Finding a crystal with a chosen effective hole mass among crystals that contain scandium

The task is to find, among 15 crystals that contain scandium, one whose effective hole mass is 1.7 mₑ to within 0.1 mₑ. Each candidate is calculated in turn with PBEsol in Quantum ESPRESSO.

Before starting, it helps to look at what is already known. The band gap of each candidate has been calculated before and is given below.

| candidate | structure | band gap (eV) |
|---|---|---|
| KScTi2O6 | I-42m | 2.09 |
| LaSc5GaN7 | Cm | 0.41 |
| LiScS2 | R-3m | 1.33 |
| Sc2AlIn3N6 | Pmm2 | 0.92 |
| MgScSe2I | I-4m2 | 1.70 |
| ScHf2TaO8 | I-4 | 3.77 |
| ScNbO4 | Cmmm | 2.14 |
| YSc2InN4 | P4mm | 0.33 |
| Sc5AlIn2N8 | P2 | 1.30 |
| Sc4InN5 | R-3m | 0.40 |
| BaScBO3F2 | P-62c | 5.10 |
| ScSbO4 | I4_1/amd | 2.14 |
| LaScO3 | R-3c | 4.05 |
| Sc2Al3InN6 | P-3m1 | 1.16 |
| YScAlN3 | P2/c | 0.31 |

We can use what is known about crystals that contain scandium. In earlier results, those with a larger band gap mostly had a larger effective hole mass, and we choose the next candidate accordingly.

Our first calculation is for LiScS2, with a result of 0.5 mₑ. Since we are below the target, we move to a larger band gap. The candidate is ScHf2TaO8 (3.77 eV), and it gives 1.7 mₑ. The calculation for ScHf2TaO8 gives 1.7 mₑ, which meets the target. In all, the search took two runs.